The aim is to find, among 11 crystals of four elements, a crystal with a band gap of 2.65 eV, allowing 0.10 eV. Calculations with PBE in Quantum ESPRESSO are done for one candidate after another. Earlier calculations give the formation energy of each candidate, as listed in the following table.

\begin{tabular}{lrr}
\hline
candidate & structure & formation energy (eV/atom) \\
\hline
La2ZnMoO6 & R-3 & -2.51 \\
ZnCdCu8O10 & R-3m & -0.51 \\
YSc3Al4N8 & R-3m & -1.40 \\
AlGaIn2S6 & P-6m2 & -0.60 \\
Nb3CoAgMo3 & R3 & 0.15 \\
Lu2AlGaO6 & C2/m & -2.92 \\
Al2Ga3In3Sb8 & P3m1 & -0.12 \\
Li2ZnSnS4 & I-4 & -0.91 \\
Hg5Te2SeS2 & I4mm & 0.03 \\
GaPb3PO7 & P6\_3mc & -1.56 \\
Pb2SbPO6 & Fm-3m & -1.22 \\
\hline
\end{tabular}

Within crystals of four elements, earlier results link a higher formation energy to a smaller band gap in most cases, which offers a guide for the search. The first candidate is Li2ZnSnS4, and its band gap comes out as 2.11 eV. That falls short of the target, which points to a lower formation energy. The next candidate is Pb2SbPO6 (−1.22 eV/atom), and it yields 1.94 eV. The value for Pb2SbPO6 went away from the target rather than toward it. Clearly the formation energy is not the whole story, and the search continues. As the value is too low, the next candidate should have a lower formation energy. For GaPb3PO7, with −1.56 eV/atom, the calculation gives 2.58 eV. That crystal meets the target within the tolerance, so the search concludes here, having taken three runs.